## Picking out one of the crystals of space group Pm-3m by its maximum zone-centre phonon frequency without LO shift

Target: a maximum zone-centre phonon frequency without LO shift of 499.88 cm⁻¹, within 10.00 cm⁻¹, among 9 crystals of space group Pm-3m. Each candidate is calculated separately with MACE-MPA-0 in MACE 0.3.16.

The table lists the bulk modulus of each candidate, known from previous calculations.

\begin{tabular}{lr}
\hline
candidate & bulk modulus (GPa) \\
\hline
Pb4SeS3 & 48 \\
Ba3GeO4 & 74 \\
Ba3GeS4 & 46 \\
Ba3GeTe4 & 27 \\
Zr3HfN4 & 258 \\
Ba3GeSe4 & 43 \\
Sc3InO & 93 \\
Y3MgO & 73 \\
Ta3WC4 & 397 \\
\hline
\end{tabular}

Guide for the choice: in earlier results for crystals of space group Pm-3m, those with a higher bulk modulus mostly also have a higher maximum zone-centre phonon frequency without LO shift. Candidate 1 is Sc3InO, with a maximum zone-centre phonon frequency without LO shift of 361.51 cm⁻¹. The result is below the target, so the next candidate should have a higher bulk modulus. Zr3HfN4 has 258 GPa and comes out at 451.68 cm⁻¹. Too low. Going to a higher bulk modulus, I picked Ta3WC4 (397 GPa), which gives 505.60 cm⁻¹. This result fits, so this crystal is the answer and the search ends.